### Matching a desired effective hole mass within a set of crystals that contain oxygen

This section shows how to search a set of 9 crystals that contain oxygen for an effective hole mass of 1.491 mₑ, within 0.040 mₑ. The effective hole mass of each candidate is calculated in turn with mBJ in VASP 6.6.1. The geometry of each crystal was fixed in advance by a relaxation with r2SCAN.

Earlier calculations have already given the minimum direct gap of every candidate. These values are collected in the following table.

| candidate | minimum direct gap (eV) |
|---|---|
| HfSnO3 (cubic perovskite) | 2.58 |
| SiSn3O8 (R-3) | 2.75 |
| AlInO3 (R-3) | 4.63 |
| Mg2SiGeO6 (R3) | 6.92 |
| LaSc3O6 (Imm2) | 4.40 |
| BaZrAl2O6 (P2_1/c) | 5.34 |
| LaNbO4 (Cmmm) | 3.26 |
| Ca2ZrHfO6 (Fm-3m) | 4.62 |
| Mg4Cd3O7 (Imm2) | 2.98 |

For crystals that contain oxygen, earlier results suggest a simple rule: where the minimum direct gap is larger, the effective hole mass is mostly larger as well. We let this rule guide the search.

Our starting candidate is Ca2ZrHfO6, whose effective hole mass is found to be 1.596 mₑ. The result lies above the target. We therefore turn to LaNbO4, which has a smaller minimum direct gap of 3.26 eV, and obtain 1.488 mₑ. Since the value lies within the tolerance, this is the crystal we set out to find. In total the search required two runs.